# Search among point defects in crystals that contain hafnium for a specified change in volume per atom

A crystal with a change in volume per atom of 2.16 %, within 0.09 %, was searched for among 9 point defects in crystals that contain hafnium. To this end, the change in volume per atom was computed with VASP, using rev-vdW-DF2, for one candidate at a time. The following table lists the candidates together with their distance to the site's neighbours, taken from earlier calculations.

```
candidate	crystal structure	defect	mean distance to neighbours (Å)
HfSnSe4	P-3m1	Ga-doped, cell of 24 atoms	2.66
ZrHf2Te2Se4	P3m1	I-doped, cell of 36 atoms	2.97
HfTaTe4	P2/m	12.5% I	2.96
ZrHfTa2Se8	P2/m	12.5% As	2.63
Hf3Te3Se2S	P3m1	8.33% Cl	2.64
ZrHfTi2Se8	P3m1	4.17% P	2.44
Hf2TaSe6	P-3m1	Sb-doped, cell of 36 atoms	2.83
HfSnSe2S2	P3m1	In-doped, cell of 24 atoms	2.74
HfTiSe2S2	P3m1	Bi-doped, cell of 24 atoms	3.09
```

Candidates were selected with the help of earlier results for point defects in crystals that contain hafnium, which show that a larger distance to the site's neighbours mostly coincides with a larger change in volume per atom.

Initially, ZrHfTi2Se8 with 4.17% P was calculated, and its change in volume per atom was found to be -0.95 %.

The result lay below the target. Accordingly, a candidate with a larger distance to the site's neighbours was selected, namely HfTaTe4 with 12.5% I (2.96 Å), which gave 2.19 %.

This crystal matches the target of 2.16 % within the tolerance and was accordingly taken as the result of the search.